Calculations with r2SCAN (VASP) are used to find the pressure that brings the volume per atom of HfCd4SnO8 (P2/m) to 12.42 Å³, within 0.03 Å³. Calculations are available only at the following settings: 0, 2.5, 5 and 7.5 GPa.

The search starts at 0 GPa, giving 12.88 Å³. The current value is too high. Since pressure lowers the volume per atom, the next run uses 5 GPa and gives 12.49 Å³.

Proceeding in the same direction to 7.5 GPa gives 12.32 Å³. The target of 12.42 Å³ falls between the results of the adjacent settings 5 GPa and 7.5 GPa, and neither result lies within the tolerance, so no setting qualifies. The best available is 5 GPa, giving 12.49 Å³. Interpolating linearly gives an estimate of about 6.0 GPa.